### Target defect formation energy in point defects in crystals that contain nitrogen

Which of 12 point defects in crystals that contain nitrogen has a defect formation energy within 0.30 eV of 4.56 eV? Candidates are calculated one by one with SevenNet-l3i5 in SevenNet 0.13.0. The outward shift of the neighbours of each candidate is known from earlier calculations and is listed below.

| candidate | crystal structure | defect | mean outward shift of neighbours (Å) |
|---|---|---|---|
| Hf5N5O2 | C2/m | O vacancy, cell of 35 atoms | -0.071 |
| Hf2TiCN2 | I4/mmm | C vacancy, cell of 29 atoms | 0.048 |
| HfTi3CN3 | R3m | N-on-C antisite, cell of 32 atoms | 0.009 |
| Ti2NbCN2 | Amm2 | N-on-C antisite (next to 2 Nb and 4 Ti), cell of 24 atoms | 0.012 |
| Zr2Ti2CN3 | R3m | N vacancy (site 2 of 3), cell of 31 atoms | 0.033 |
| Sc3InN4 | C2/m | Sc vacancy (site 1 of 4), cell of 31 atoms | 0.159 |
| Zr2HfN3 | I4/mmm | Hf-on-Zr antisite, cell of 30 atoms | -0.056 |
| ScAl3N4 | Pm-3m | Al vacancy, cell of 31 atoms | 0.179 |
| Zr2SN2 | P6_3/mmc | Zr vacancy, cell of 39 atoms | 0.181 |
| HfTiN | Cmmm | Ti vacancy, cell of 23 atoms | 0.133 |
| HfMoN2 | P-6m2 | Hf-on-Mo antisite, cell of 36 atoms | 0.033 |
| CrW2MoN4 | Cm | N vacancy (next to 3 Cr and 3 W), cell of 23 atoms | -0.010 |

For point defects in crystals that contain nitrogen, earlier results link a larger outward shift of the neighbours with a higher defect formation energy in most cases. Candidates are picked on that basis. The N-on-C antisite in Ti2NbCN2 is calculated first and gives -1.31 eV. The result is too low, so the next candidate has a larger outward shift of the neighbours: the Ti vacancy in HfTiN, at 0.133 Å. It gives 2.54 eV. Since the value is below the target, a crystal with a larger outward shift of the neighbours is chosen next. This is the Zr vacancy in Zr2SN2 (0.181 Å), which gives 9.99 eV. On a linear estimate, the target corresponds to an outward shift of the neighbours of about 0.146 Å. Among the candidates not yet tried, the Sc vacancy in Sc3InN4 is closest with 0.159 Å. Its result is 6.94 eV. No remaining candidate has an outward shift of the neighbours between 0.133 Å and 0.159 Å, which is where the results and the search rule place the wanted crystal. The search therefore ends without a match after four runs. Of the crystals computed, the Ti vacancy in HfTiN came closest, with 2.54 eV.